Target elastic constant C11 among crystals with the cubic perovskite structure

An elastic constant C11 of 452.8 GPa, within 10.0 GPa, is looked for among 9 crystals with the cubic perovskite structure. Candidates are calculated singly with PBEsol in VASP 6.6.1.

Values of formation energy, known for each candidate from previous calculations, are summarised in the following table.

| candidate | formation energy (eV/atom) |
|---|---|
| KNbO3 | −2.64 |
| BaFeO3 | −2.05 |
| KGeI3 | −0.93 |
| KTaO3 | −2.76 |
| BaCuF3 | −2.53 |
| CsSnCl3 | −1.49 |
| SrHfS3 | −1.73 |
| CsSnBr3 | −1.36 |
| SrMoO3 | −2.54 |

The candidates were chosen with the help of a trend seen in earlier results for crystals with the cubic perovskite structure: where the formation energy is higher, the elastic constant C11 is mostly lower.

BaFeO3 is calculated first, and its elastic constant C11 comes out as 254.6 GPa. The result is below the target. KTaO3, whose formation energy is lower (−2.76 eV/atom), is calculated next, and 455.7 GPa is obtained. With this, the sought crystal is found, and no further candidates were calculated.